The aim is to find, among 11 crystals that contain titanium, one with a formation energy of −0.60 eV/atom within 0.05 eV/atom. Candidates are calculated one after the other with PET-OMAD-S in UPET 0.3.1.

Values of the mean nearest-neighbour distance for all candidates were available from earlier calculations and are collected below.

```
candidate  structure  mean nearest-neighbour distance (Å)
TiNbCN        P4/mmm                                2.170
TiTa2           Cmcm                                2.788
HfTiS4          Cmmm                                2.424
TiMo            Cmmm                                2.653
Ti2BrN         P-6m2                                2.290
TiZn2       P6_3/mmc                                2.583
TiRuCN           R3m                                2.029
TiPt            R-3m                                2.743
Ti3Ta2          P3m1                                2.875
TiPtSi2           Pm                                2.492
TiAlMo2       P4/mmm                                2.637
```

Earlier results for crystals that contain titanium show that those with a larger mean nearest-neighbour distance mostly have a higher formation energy. This trend guides the choice of candidates.

We start with Ti2BrN, which gives −1.06 eV/atom. This is too low, so a crystal with a larger mean nearest-neighbour distance is next: TiPtSi2, with a mean nearest-neighbour distance of 2.492 Å. It gives −0.61 eV/atom. This crystal meets the target of −0.60 eV/atom within the tolerance, and the search stops.